For AlN (wurtzite), the share of Al replaced by Ga giving a Grüneisen parameter of 0.81 within 0.01 is located with PBEsol calculations in VASP. The accessible settings are limited to 0, 25, 50, 75 and 100 %.

The first run, at 0 %, gives 0.73. The first run, at the limit of the available settings, gave too low a value. Only the settings on one side are left, and 25 % is tried next: 0.75. From a straight line through the last two results, the target lies at about 100 %. We run at 100 %, the nearest setting available, and obtain 0.81. This meets the target within tolerance, which ends the search.